This memo describes a search for the thickness of a film with (110) faces at which RuGe (CsCl type) has a surface energy of 1.54 J/m², within 0.01 J/m². Each run is a calculation with PBEsol in Quantum ESPRESSO 7.5. Only the settings 6.4, 8.5, 10.6 and 12.7 Å can be used for the calculations.

Starting at 10.6 Å, the calculation gives 1.52 J/m². The value is too low, and a single run does not indicate the direction. A second run at 6.4 Å therefore follows, and it gives 1.61 J/m².

The results at 6.4 Å and 10.6 Å bracket the target. A run at 8.5 Å, between them, gives 1.55 J/m². The value falls within the tolerance of the target, which completes the search in three runs.